The task: find one of 11 films with (11-20) faces whose ionisation energy is 5.298 eV, within 0.080 eV. We calculate candidates one by one with WC in SIESTA. We take the structures as relaxed with PBEsol. Here is the band gap of each candidate, as known from earlier calculations.

\begin{tabular}{lrrr}
\hline
candidate & crystal structure & film & band gap (eV) \\
\hline
CdGeN2(11-20) & P3m1 & 6.6 Å & 0.26 \\
SiGe2Sn(11-20) & P3m1 & 4.1 Å, H-capped & 2.62 \\
CaCd2As2(11-20) & P-3m1 & 8.7 Å & 0.57 \\
K3Ag2Bi5S10(11-20) & – & 10 Å, Ag at the surface & 0.75 \\
Al2TeC(11-20) & R3m & 7.3 Å & 0.75 \\
ZnBe3Se2S2(11-20) & R3m & 9.0 Å & 1.95 \\
Tl3AsSe3(11-20) & R3m & 14.7 Å & 0.87 \\
MgCdSeS(11-20) & R3m & 4.2 Å & 2.87 \\
LiTaO3(11-20) & R3c & 5.1 Å & 3.84 \\
La2SO2(11-20) & P-3m1 & 8.0 Å & 2.48 \\
Al4C3(11-20) & R-3m & 5.0 Å & 0.20 \\
\hline
\end{tabular}

Among films with (11-20) faces, a larger band gap mostly goes with a higher ionisation energy, as earlier results show. This guides our next pick.

The search begins with Al2TeC(11-20), at an ionisation energy of 4.537 eV. Below the target. Next comes La2SO2(11-20), with a larger band gap of 2.48 eV. It gives 3.937 eV. Here the guide does not hold. La2SO2(11-20) moves away from the target, so the band gap is not the whole story. We go on. We need a higher value, so we move to a larger band gap. LiTaO3(11-20) has 3.84 eV and gives 6.210 eV. A straight line through the two latest results points to a band gap near 3.29 eV. The remaining candidate closest to this is MgCdSeS(11-20) (2.87 eV). The calculation yields 6.299 eV. The result for MgCdSeS(11-20) moves away from the target. This goes against the rule of thumb. So the band gap is not all that counts. The search goes on. We need a lower value, so we move to a smaller band gap. SiGe2Sn(11-20) has 2.62 eV and gives 5.343 eV. So this crystal is the one we want. The search ends.